Task: among 10 crystals of space group Cm, find one with an effective hole mass of 0.19 mₑ ± 0.04 mₑ. Candidates are calculated one by one with mBJ in VASP. Relaxation of the structures had been done with PBEsol in advance. The table below lists the minimum direct gap for each candidate, as obtained in earlier calculations.

```
candidate   minimum direct gap (eV)
AlIn2As3                       1.23
MgZn3Hg2S6                     2.15
Al7InN8                        3.55
Sc5AlGaN7                      2.03
AlIn2N3                        1.60
AlIn2P3                        2.25
Mg3Zn5O8                       3.33
AlIn2Sb3                       0.91
ScInO3                         4.71
Al7GaN8                        4.96
```

Earlier results for crystals of space group Cm show that those with a larger minimum direct gap mostly have a larger effective hole mass. This trend, which holds for crystals of space group Cm, was used to guide the choice. First run, AlIn2As3: effective hole mass 0.25 mₑ. The value exceeds the target. A smaller minimum direct gap is chosen, that of AlIn2Sb3 (0.91 eV), giving 0.17 mₑ. The crystal sought is therefore this one. No further candidates were examined.